We search 14 crystals of three elements for a minimum direct gap of 3.1 eV, with a tolerance of 0.1 eV, calculating one candidate at a time with r2SCAN+rVV10 in VASP. Each crystal structure was first relaxed with LDA, and the calculations were then performed on the relaxed structures. We already know the mean atomic mass of all the candidates. The values are listed below.

```
candidate  structure  mean atomic mass (u)
In4AsP3         Amm2                  78.4
NbAlO4         P-4m2                  30.6
Sc2ZnO4       spinel                  31.3
Pb2SeS        P4/mmm                 131.4
ScNbO4         P-4m2                  33.6
Cd5Hg3Te8         Pm                 136.5
Cd4PbSe5        Imm2                 105.2
Zn4TeO7        F-43m                  41.8
Zn4WO7         F-43m                  46.4
LuNbO4         P-4m2                  55.3
Al4AsP3         Amm2                  34.5
In3AsP2       P6_3mc                  80.2
KNO3            Pnma                  20.2
Si2GeO6         C222                  25.0
```

Earlier results for crystals of three elements show that those with a higher mean atomic mass mostly have a smaller minimum direct gap, and we use this to guide the choice.

The first candidate is Si2GeO6, whose minimum direct gap comes out at 5.4 eV.

Too high. A higher mean atomic mass should help, so In4AsP3 is next, with a mean atomic mass of 78.4 u. It gives 0.9 eV.

A straight line through the last two results puts the target at a mean atomic mass of about 52.3 u. Of the remaining candidates, LuNbO4 comes nearest (55.3 u), and it gives 2.6 eV.

From a straight line through the two most recent results, we need a mean atomic mass of about 48.5 u. Zn4WO7, with 46.4 u, is the closest of the remaining candidates and gives 3.2 eV.

This crystal meets the requirement, so no further candidates need to be checked.